Out of 15 point defects in crystals that contain nitrogen, I looked for one with a defect formation energy of 2.02 eV, within 0.30 eV. Each candidate was calculated in turn using MACE-MPA-0 in MACE 0.3.16. Values of the outward shift of the neighbours from earlier calculations are available for all the candidates and are listed in the table.

| candidate | crystal structure | defect | mean outward shift of neighbours (Å) |
|---|---|---|---|
| Si3Ge3N8 | P-6 | N vacancy (next to 3 Si), cell of 27 atoms | -0.067 |
| Y3Sc2AlN6 | P3m1 | Y-on-Sc antisite (site 2 of 2), cell of 36 atoms | 0.070 |
| Y2ScAlN4 | P2/m | Al-on-Y antisite (site 2 of 2), cell of 32 atoms | -0.148 |
| Zr3HfN4 | Pm-3m | Zr vacancy, cell of 31 atoms | 0.029 |
| SiGe4SnN8 | R3m | Ge vacancy (4-fold site), cell of 27 atoms | 0.110 |
| B3P2N | Imm2 | B-on-P antisite, cell of 30 atoms | -0.133 |
| TiNbCN | R3m | C vacancy, cell of 27 atoms | 0.108 |
| VN | P6_3/mmc | V vacancy (site 1 of 2), cell of 31 atoms | 0.054 |
| Zr2N | P4_2/mnm | N vacancy, cell of 23 atoms | 0.046 |
| GaInN2 | P3m1 | Ga vacancy (site 1 of 3), cell of 35 atoms | 0.382 |
| Mg2SiGeN4 | Pc | Si-on-Ge antisite, cell of 32 atoms | -0.102 |
| InAlN2 | P3m1 | Al vacancy, cell of 35 atoms | 0.295 |
| Sn3N4 | P6_3/m | Sn vacancy, cell of 27 atoms | 0.097 |
| YScInN3 | Imm2 | In vacancy, cell of 29 atoms | 0.136 |
| TaNbN2 | Imm2 | Ta vacancy, cell of 31 atoms | 0.085 |

Earlier results for point defects in crystals that contain nitrogen show that those with a larger outward shift of the neighbours mostly have a higher defect formation energy, and this was used to guide the choice of candidates. For the first candidate, the N vacancy in Zr2N, the defect formation energy is 3.96 eV. As this is too high, a crystal with a smaller outward shift of the neighbours was needed, and the N vacancy in Si3Ge3N8, at -0.067 Å, gives 4.49 eV. Contrary to the rule of thumb, the N vacancy in Si3Ge3N8 is further from the target, so other factors besides the outward shift of the neighbours must play a part. The search continues. Since the result is too high, I moved to the Al-on-Y antisite in Y2ScAlN4, whose outward shift of the neighbours is smaller at -0.148 Å, and this gives 1.39 eV. Based on a straight line through the last two results, the outward shift of the neighbours needed is about -0.132 Å. The closest remaining candidate is the B-on-P antisite in B3P2N (-0.133 Å), giving 1.86 eV. This is close enough to 2.02 eV to meet the tolerance, so this crystal is the one that was wanted.